At which pressure does the lattice parameter c of ZrPbS (P4/nmm) reach 8.1298 Å, within 0.0030 Å? PBEsol calculations in VASP 6.6.1 answer this. Calculations are available only at 0, 0.5, 1 and 1.5 GPa.

A first calculation at 0 GPa returns 8.1386 Å. So far the result is too high. Because pressure usually shortens the lattice parameters, the search moves to 1 GPa. The result there is 8.1116 Å. The linear estimate from the last two runs is about 0.33 GPa. The closest setting available is 0.5 GPa, which gives 8.1249 Å. The search ends without a match. The neighbouring settings 0 GPa and 0.5 GPa give results on either side of 8.1298 Å, both outside the tolerance. 0.5 GPa comes closest, with 8.1249 Å. Linear interpolation puts the target at about 0.32 GPa.